Search among crystals of space group P-6m2 for a specified value of the Debye temperature

The task is to identify which of 10 crystals of space group P-6m2 has a Debye temperature of 188 K within 20 K. Candidates are calculated one after another with PBEsol, using the unnamed code.

The candidates are listed below together with their volume per atom, taken from earlier calculations.

| candidate | volume per atom (Å³) |
|---|---|
| TiRuWC | 12.424 |
| NbMo3N4 | 10.012 |
| In2Ni3Pd | 15.828 |
| HfNbV2N4 | 9.649 |
| TaMo3N4 | 10.018 |
| InAg2Au | 18.177 |
| HfNb3N4 | 10.657 |
| VMo3N4 | 9.518 |
| CuRh3 | 13.136 |
| Cu6PtRh | 12.163 |

Earlier results for crystals of space group P-6m2 show that those with a larger volume per atom mostly have a lower Debye temperature. This was used to guide the choice of candidates.

For CuRh3, the first candidate, the Debye temperature is calculated to be 423 K. A crystal with a larger volume per atom is required because the result lies above the target. In2Ni3Pd, with a volume per atom of 15.828 Å³, is calculated next and gives 298 K. As the value exceeds the target, a candidate with a larger volume per atom is chosen, namely InAg2Au (18.177 Å³), which yields 189 K. This is within the tolerance of the target, 188 K, and this crystal is therefore identified as the one sought. The search ended after three runs.